Finding the biaxial strain in the (0001) plane that gives NaLiBrCl (R3m) a chosen volume per atom

Using UPET with PET-OMat-S, we search for the biaxial strain in the (0001) plane at which NaLiBrCl (R3m) reaches a volume per atom of 22.792 Å³, within 0.090 Å³. Calculations are available only at the following settings: -3, -1.5, 0, +1.5 and +3 %.

We start at 0 % and obtain 22.041 Å³. The value so far is too low. Since stretching a crystal usually gives it more volume, the next setting should lie on the side this indicates, so we try +1.5 %. It gives 22.503 Å³. A straight line through the last two runs reaches the target at about +2.4 %. The nearest available setting is +3 %, which gives 22.953 Å³. Neither +1.5 % nor +3 % reaches 22.792 Å³ within the tolerance, although the target lies between their results and no setting lies between them. We therefore report +3 %, with 22.953 Å³, as the closest. Linear interpolation suggests the target would be met at about +2.5 %.